# Searching crystals that contain silicon for a target effective electron mass

To identify which of 12 crystals that contain silicon has an effective electron mass of 0.669 mₑ within 0.010 mₑ, we calculate the candidates one at a time with GLLB-SC in GPAW 26.7.0. We use crystal structures that were previously relaxed with PBEsol.

For each candidate, the minimum direct gap is known from earlier calculations and appears in the table below.

| candidate | structure | minimum direct gap (eV) |
|---|---|---|
| ZnCdSi2S6 | R3 | 2.910 |
| SiGe5N8 | F-43m | 3.773 |
| Na2SiO3 | Cmc2_1 | 8.222 |
| ZrSi5N8 | I-4 | 5.522 |
| Si5SnC6 | Pm | 2.126 |
| SiO2 | Imma | 10.118 |
| ZnSiAs2 | I-42d | 1.948 |
| HfSi2O6 | C222 | 9.418 |
| BaAlSiH | P3m1 | 2.028 |
| HfSiO4 | F-43m | 9.558 |
| Si2SnC3 | Cmc2_1 | 4.077 |
| SiO2 | Ima2 | 10.549 |

Earlier results for crystals that contain silicon show that those with a larger minimum direct gap mostly have a larger effective electron mass, and this trend guides the choice among the candidates. A first calculation for SiGe5N8 gives 0.388 mₑ. To bring the value up, we select SiO2 (Ima2), whose minimum direct gap of 10.549 eV is larger, and obtain 0.664 mₑ. The result identifies this crystal as the one sought.